This search asks which share of W replaced by Mo gives WN (WC type) a lattice parameter c of 2.8393 Å, within 0.0030 Å. The calculations are done with LDA in VASP. Runs can be done at 0, 25, 50, 75 and 100 %, but not at any setting in between or beyond.

We start at 0 % and get 2.8662 Å.
The value from the first run, taken at one end of the settings, is too high. Settings on one side are all that is left to try. Next comes 50 %, giving 2.8397 Å.
That falls close enough to 2.8393 Å, and the search is done.